The question addressed here is which of 16 crystals of three elements reaches a minimum direct gap of 3.31 eV, with a tolerance of 0.20 eV. It is answered by calculating the minimum direct gap with MS2 in VASP 6.6.1, candidate by candidate. The structural parameters on which these values rest were obtained in an earlier relaxation with r2SCAN. The following table lists the candidates together with their mean atomic mass, which is already known.

| candidate | structure | mean atomic mass (u) |
|---|---|---|
| LaCuO2 | R-3m | 59 |
| Zn4Te3Se | P-4m2 | 90 |
| Y2Si2O7 | C2/m | 31 |
| Zr3Si3N8 | P31c | 34 |
| GaCuO2 | R-3m | 41 |
| Al3InP4 | I-42m | 40 |
| GaInN2 | R3m | 53 |
| K2P4S7 | C2/c | 33 |
| ZrSiO4 | P2_12_12 | 31 |
| AlGa2Sb3 | Pm | 89 |
| Rb2TeI6 | Fm-3m | 118 |
| LuTaO4 | C2/c | 70 |
| LuNbO4 | P-4m2 | 55 |
| LuSbO3 | R-3 | 69 |
| Mg2SeS | P3m1 | 40 |
| YAsO4 | I4_1/amd | 38 |

For crystals of three elements, previous results show a tendency for the minimum direct gap to be smaller where the mean atomic mass is higher. This is used to guide the search.

The search begins with Y2Si2O7, for which the calculated minimum direct gap is 5.17 eV.

Too high, so LuSbO3 is tried next, with a higher mean atomic mass of 69 u. Its result is 3.36 eV.

The deviation from the target is within the tolerance, which identifies this crystal as the one sought.